## CaAgAs (P-62m): maximum zone-centre phonon frequency without LO shift against biaxial strain in the (0001) plane

Search for the biaxial strain in the (0001) plane that brings the maximum zone-centre phonon frequency without LO shift of CaAgAs (P-62m) to 251.5 cm⁻¹, within 0.8 cm⁻¹, using PBE+D3(BJ) calculations in CP2K 2026.2. Only -1.6, -0.8, 0, +0.8 and +1.6 % can be run, and nothing else is available.

The first calculation, at 0 %, comes out at 244.2 cm⁻¹.
Result below target, direction not yet known. A further run at -0.8 % gives 248.2 cm⁻¹.
The last two runs, joined by a straight line, meet the target at roughly -1.46 %. Using -1.6 %, the nearest available, gives 252.1 cm⁻¹.
This is close enough to 251.5 cm⁻¹, so the search ends here, after three runs.